# Finding the strain along [100] under uniaxial stress that gives Sr2HfTiO6 (P4/mmm) a chosen volume per atom

Using PBEsol in Quantum ESPRESSO 7.5, we look for the strain along [100] under uniaxial stress that brings the volume per atom of Sr2HfTiO6 (P4/mmm) to 12.75 Å³, with a tolerance of 0.01 Å³. The available settings are limited to -1, -0.5, 0, +0.5 and +1 %.

At 0 %, the first calculation yields 12.81 Å³. Our current value is too high, and stretching a crystal usually gives it more volume. The search therefore moves to −0.5 %, which gives 12.78 Å³. A straight line through the last two runs reaches the target at about −1.00 %. The nearest setting available is −1 %, which gives 12.75 Å³. This is close enough to the target, and no further runs are needed.